# Matching a wanted mean nearest-neighbour distance across crystals of space group Pmmm

Target: a mean nearest-neighbour distance of 2.681 Å within 0.040 Å, among 16 crystals of space group Pmmm. Each candidate is calculated in turn with SevenNet-l3i5 in SevenNet 0.13.0.

Mean atomic mass, already known, for each candidate:

```
candidate   mean atomic mass (u)
TiNbV2O8                    30.9
Co3NiSi8                    38.3
Pb2TeSe                    155.2
Y4AlInN6                    48.5
Ta2NbMoS8                   67.3
Hf3Ti5N8                    55.4
NbV2MoO8                    34.9
BaSrZrHfO6                  59.1
Al7Co4Rh                    44.0
Mg2Sn2Te3S                  87.6
BaMgHfTiO6                  48.4
Cd3SeC                      85.6
FeCoNi4Pt2                  92.5
Ti3TaSi4                    54.6
BaZrHfPbO6                  71.0
FePd3                       93.8
```

Earlier results for crystals of space group Pmmm show that a higher mean atomic mass mostly goes with a larger mean nearest-neighbour distance. This guides the choice of candidates. The first candidate, TiNbV2O8, gives 1.976 Å. Below the target, so a higher mean atomic mass is tried next. FePd3, at 93.8 u, gives 2.683 Å. This crystal is the one looked for, and the search ends here.